To find which of 11 crystals of three elements came to an effective electron mass of 1.1 mₑ, within 0.1 mₑ, candidates were calculated singly in VASP with PBEsol.

Values of band gap from earlier calculations were available for all candidates and are given below.

| candidate | structure | band gap (eV) |
|---|---|---|
| Zn2CdTe3 | Cmc2_1 | 1.0 |
| ZrTiS4 | I-4 | 1.5 |
| Ge3Te2S | Cm | 0.4 |
| Ga2HgTe4 | I-4 | 0.7 |
| Cu4ICl3 | P-43m | 0.6 |
| CsPbBr3 | cubic perovskite | 1.4 |
| TiSi2O6 | C2/c | 3.5 |
| LaAuS2 | Pnnm | 1.4 |
| ZnSiP2 | P-4m2 | 0.7 |
| LuTaO4 | I4_1/amd | 4.2 |
| Cd4TeS3 | Pmm2 | 0.4 |

For crystals of three elements, earlier results indicated that the effective electron mass was mostly larger where the band gap was larger. This rule guided the search. For the first candidate, CsPbBr3, the result was 0.2 mₑ. To raise the value, TiSi2O6 was calculated next, its band gap being 3.5 eV and thus larger. The result was 7.5 mₑ. Drawing a straight line through the previous two results pointed to a band gap of about 1.7 eV. Among those left, ZrTiS4 (1.5 eV) was closest. Its result was 1.1 mₑ. The target was reached by ZrTiS4, at 1.1 mₑ.